Search among crystals that contain niobium for a specified maximum zone-centre phonon frequency without LO shift

Which of 10 crystals that contain niobium has a maximum zone-centre phonon frequency without LO shift of 276.0 cm⁻¹, within 20.0 cm⁻¹, was determined by calculating the maximum zone-centre phonon frequency without LO shift of the candidates one by one with PET-MAD-S 1.6 in UPET 0.3.1. The following table lists the candidates together with their bulk modulus, taken from earlier calculations.

| candidate | structure | bulk modulus (GPa) |
|---|---|---|
| TaNb3Sb2As2 | Cm | 141.3 |
| TiNbSi3Ge | C2 | 142.1 |
| Hf3TaNb2C6 | P-3m1 | 249.0 |
| Nb2GeSe | Imm2 | 150.6 |
| TaNb6P7 | P-6m2 | 169.7 |
| NbRu11 | R32 | 248.4 |
| Nb2AlN3 | C2/m | 268.9 |
| Ta5NbN6 | Cm | 272.7 |
| HfNb2WN4 | P-6m2 | 265.0 |
| HfTa2Nb3C6 | Cm | 249.3 |

Earlier results for crystals that contain niobium show that those with a higher bulk modulus mostly have a higher maximum zone-centre phonon frequency without LO shift. This trend was used to guide the choice of candidates.

1. The first candidate was Nb2AlN3, for which a maximum zone-centre phonon frequency without LO shift of 701.4 cm⁻¹ was obtained.
2. A crystal with a lower bulk modulus was required, since the result was too high. For Nb2GeSe, with 150.6 GPa, the calculation yielded 297.3 cm⁻¹.
3. A straight line through the last two results put the target at a bulk modulus of about 144.4 GPa. Of the candidates left, TiNbSi3Ge came nearest, at 142.1 GPa, and gave 381.3 cm⁻¹.
4. With TiNbSi3Ge, the result departed from the target despite the rule of thumb, so the bulk modulus is evidently not decisive on its own. The search was then continued. Since the value exceeded the target, TaNb3Sb2As2, with a lower bulk modulus of 141.3 GPa, was calculated next, yielding 265.5 cm⁻¹.

Agreement within the tolerance was thereby obtained, and the search among the crystals was ended after four runs.